Goal of this workflow: a density of 3.49 g/cm³ (within 0.01 g/cm³) for LiAlO2 (R-3m), reached by adjusting the biaxial strain in the (0001) plane. Each run is a rigid-ion Morse calculation in LAMMPS. The set of settings that can be run is fixed to -1, 0, +1 and +2 %.

At +1 %, the first calculation comes out at 3.40 g/cm³. Running -1 % next gives 3.49 g/cm³. This setting was chosen because the value was too low and stretching a crystal usually lowers its density. That is close enough to 3.49 g/cm³, and the search ends after two runs.